At which share of N replaced by C does the lattice parameter a of TiNbN2 (P4/mmm) reach 3.0691 Å, within 0.0030 Å? Calculations with PET-OMAD-S in UPET answer this. The possible settings are 0, 25, 50, 75 and 100 %. Values between them were not calculated.

The first run, at 0 %, gives 3.0463 Å.

A result that is too low at an extreme setting leaves settings on one side only. The search therefore continued with 50 %. This run gave 3.0680 Å.

The result lies within the tolerance. No further runs were needed.